Finding the share of Al replaced by Sc at which Al3GaB2N6 (Cm) reaches a target band gap

To find the share of Al replaced by Sc at which the band gap of Al3GaB2N6 (Cm) is 3.170 eV, within 0.200 eV, I ran a series of calculations with rSCAN in VASP 6.6.1. I should add that the structures used here had already been relaxed with PBE. The settings open to us are 0, 33.3, 66.7 and 100 %, and no other values can be run.

I started at 0 % and got 3.576 eV. With the first run at the very end of the range and its value too high, there was just one direction left to go. 66.7 % came next and gave 2.501 eV. A linear estimate from the last two runs gives roughly 25 %, and since 33.3 % is the nearest available setting, I ran that and obtained 2.511 eV. The search ended without a match. The target of 3.170 eV lies between the results for the neighbouring settings 0 % and 33.3 %, but neither comes within the tolerance. 0 % is the closer one, giving 3.576 eV. Interpolating linearly between the two, the target would be reached at about 13 %.